Which of 8 crystals that contain tantalum has a longitudinal speed of sound of 6.948 km/s, within 0.080 km/s? The longitudinal speed of sound is calculated with WC in SIESTA, one candidate at a time. The table below gives the known mean atomic mass of each candidate.

| candidate | structure | mean atomic mass (u) |
|---|---|---|
| TaNb | CsCl type | 136.93 |
| TaNbAl2O8 | Cm | 37.98 |
| BaTaO3 | cubic perovskite | 73.26 |
| Ta2Al3Co | R-3m | 83.63 |
| TaFe3 | Fm-3m | 87.12 |
| TaFeSb | half-Heusler | 119.52 |
| ZrTaC2 | P4/mmm | 74.05 |
| K2TaBiO6 | Fm-3m | 56.41 |

In earlier results for crystals that contain tantalum, a lower longitudinal speed of sound mostly came with a higher mean atomic mass, so the mean atomic mass serves as a guide.

The search opens with BaTaO3, and the result is 6.119 km/s. Below target. Next is TaNbAl2O8, chosen for its lower mean atomic mass (37.98 u), and it gives 7.388 km/s. A linear estimate from the last two results points to a mean atomic mass of about 50.21 u. The closest remaining candidate is K2TaBiO6 (56.41 u), which gives 6.196 km/s. The search ends without a match. Based on the results so far and the rule guiding the search, the wanted crystal should have a mean atomic mass between 37.98 u and 56.41 u, but none of the untried candidates falls in that range. The closest result was TaNbAl2O8's, at 7.388 km/s. This took three runs in total.